Question: at which shear strain between [001] and [110] does the minimum direct gap of CsPbBr3 (cubic perovskite) reach 1.938 eV, within 0.006 eV? Calculations with HSE06@PBE in GPAW answer it. The crystal structures were relaxed beforehand with PBEsol. The accessible settings are limited to 0, +1.8, +3.6 and +5.4 %.

The first run, at 0 %, gives 1.980 eV. An extreme setting was tried first, and its value is too high. The search therefore moves to the remaining side, starting with +1.8 %, which yields 1.949 eV.

Since the last step fell short, the search goes on to +3.6 %, which gives 1.919 eV. No setting meets the target. +1.8 % and +3.6 % are neighbours whose results bracket 1.938 eV, but neither lies within the tolerance. The closer is +1.8 %, with 1.949 eV. A straight line between the two reaches 1.938 eV at about +2.5 %.